Among 15 crystals of space group C2/m, a crystal with a band gap within 0.200 eV of 1.056 eV is sought. Each candidate is calculated in turn with r2SCAN, using the unnamed plane-wave code.

For each candidate, the mean nearest-neighbour distance from earlier calculations is given in the table.

```json
[
  {"candidate": "Y2Sc3AlN6", "mean nearest-neighbour distance (Å)": 2.21},
  {"candidate": "ThZr2O6", "mean nearest-neighbour distance (Å)": 2.07},
  {"candidate": "Ba2LaSbO6", "mean nearest-neighbour distance (Å)": 2.19},
  {"candidate": "GaInS3", "mean nearest-neighbour distance (Å)": 2.43},
  {"candidate": "CoNi2B3", "mean nearest-neighbour distance (Å)": 1.93},
  {"candidate": "Y2Si2S7", "mean nearest-neighbour distance (Å)": 2.22},
  {"candidate": "Al6PtRu5", "mean nearest-neighbour distance (Å)": 2.57},
  {"candidate": "Pd5Si3Ge2", "mean nearest-neighbour distance (Å)": 2.43},
  {"candidate": "Sr2Nb2O7", "mean nearest-neighbour distance (Å)": 1.96},
  {"candidate": "Sc4InN5", "mean nearest-neighbour distance (Å)": 2.23},
  {"candidate": "Zr2Nb2ReW", "mean nearest-neighbour distance (Å)": 2.84},
  {"candidate": "ScAlGa6N8", "mean nearest-neighbour distance (Å)": 2.06},
  {"candidate": "TaNbVC3", "mean nearest-neighbour distance (Å)": 2.14},
  {"candidate": "HfTiSi4", "mean nearest-neighbour distance (Å)": 2.51},
  {"candidate": "TiMo2SnSe8", "mean nearest-neighbour distance (Å)": 2.56}
]
```

Among crystals of space group C2/m, a larger mean nearest-neighbour distance has mostly gone with a smaller band gap in earlier results, and the search uses this as a guide.

1. The first candidate is Sr2Nb2O7, with a band gap of 4.538 eV.
2. Above the target, the search moves to a larger mean nearest-neighbour distance and takes GaInS3 (2.43 Å). This gives 0.715 eV.
3. Below the target, the search moves to a smaller mean nearest-neighbour distance and takes Sc4InN5 (2.23 Å). This gives 1.108 eV.

This crystal meets the target of 1.056 eV within the tolerance, and the search stops.